Among 11 films that contain magnesium, the aim is to find one with an ionisation energy of 5.980 eV, within 0.070 eV. The ionisation energy is calculated with PBEsol in VASP, one candidate at a time.

The band gap of every candidate is known from earlier calculations. The following table collects these values.

```
candidate           crystal structure    film  band gap (eV)
Mg2Zn3Se2S3(11-20)                R3m   3.9 Å          2.915
Mg5ZnO6(010)                     Cmmm  19.0 Å          2.363
MgSiP2(010)                    Pna2_1   8.1 Å          1.544
MgSiAs2(110)                    I-42d   4.2 Å          1.112
MgCdTeS(11-20)                    R3m   8.6 Å          1.824
Mg2SiSnN4(100)                    I-4   4.7 Å          0.854
MgCdTe2(11-20)                    R3m  11.4 Å          1.764
MgScGaO4(11-20)                   R3m   4.9 Å          3.046
MgCdSe2(11-20)                   P3m1   6.4 Å          2.171
MgTaNbO6(101)                 P-42_1m   8.4 Å          2.838
MgCd3Se3S(11-20)                  R3m   4.2 Å          2.198
```

In films that contain magnesium, the ionisation energy has mostly increased with the band gap in earlier results. The search relies on this tendency when choosing candidates.

Mg2Zn3Se2S3(11-20) is calculated first. The result is 6.281 eV.

The result is above the target. Moving to a smaller band gap leads to MgTaNbO6(101), whose band gap is 2.838 eV. The calculation gives 7.736 eV.

The result for MgTaNbO6(101) moved away from the target, against the rule of thumb. The band gap is therefore not all that counts. The search goes on. Since the result is too high, a candidate with a smaller band gap is chosen. MgSiP2(010) has a band gap of 1.544 eV and gives 5.614 eV.

A linear estimate from the last two results places the target near a band gap of 1.767 eV. The closest remaining candidate is MgCdTe2(11-20), at 1.764 eV. Its result is 5.531 eV.

With MgCdTe2(11-20), the value moved away from the target instead of toward it. The band gap does not account for everything. The search is continued. Since the result is too low, a candidate with a larger band gap is chosen. MgCdSe2(11-20) has a band gap of 2.171 eV and gives 5.950 eV.

It meets the target of 5.980 eV within the tolerance. The search ends after five runs.